Biaxial strain in the (0001) plane that gives AlN (wurtzite) the wanted minimum optical phonon frequency

The workflow varies the biaxial strain in the (0001) plane for AlN (wurtzite). It stops when the calculated minimum optical phonon frequency is within 0.50 cm⁻¹ of 253.35 cm⁻¹. All runs use r2SCAN+D4 in the unnamed code. The available settings are limited to 0, +1, +2 and +3 %.

At 0 %, the first run gives 249.61 cm⁻¹. With +1 %, the second run gives 253.28 cm⁻¹. It is chosen because the first run, made at the end of the range, gave a value that is too low. Only one side of the range was left to search. This meets the tolerance. The workflow ends the search.